## Finding a crystal with a chosen elastic constant C44 among crystals that contain chlorine

Which of 11 crystals that contain chlorine has an elastic constant C44 of 5.29 GPa, within 0.80 GPa? To find out, I calculated the elastic constant C44 with PET-OMat-S in UPET 0.3.1 for one candidate after another. From earlier calculations I already have the volume per atom of every candidate. They are listed here:

| candidate | structure | volume per atom (Å³) |
|---|---|---|
| Cs2CdPbBr2Cl4 | P4/mmm | 35.672 |
| CsHgCl3 | cubic perovskite | 31.490 |
| LiCl | rock salt | 17.005 |
| Sr10As5Br4Cl | R-3m | 33.562 |
| LiCl | wurtzite | 20.892 |
| LaClO | P4/nmm | 19.855 |
| CsCaCl3 | cubic perovskite | 32.700 |
| Rb3BrCl2 | P-6m2 | 39.427 |
| SrClF | P4/nmm | 20.450 |
| CsLaCl4 | R-3m | 34.716 |
| Na6MnCl8 | Fm-3m | 24.228 |

I chose candidates using a trend from earlier results for crystals that contain chlorine. Within this group, a larger volume per atom is mostly accompanied by a lower elastic constant C44.

1. The first candidate was Na6MnCl8. Its elastic constant C44 came out as 11.07 GPa.
2. That is too high, so I moved to a crystal with a larger volume per atom: CsHgCl3, at 31.490 Å³. It gave 9.31 GPa.
3. The value lies above the target, so I went on to Cs2CdPbBr2Cl4, whose volume per atom is larger (35.672 Å³). It gave 5.73 GPa.

The value is close enough to 5.29 GPa, so this crystal is the one I wanted, found after three runs.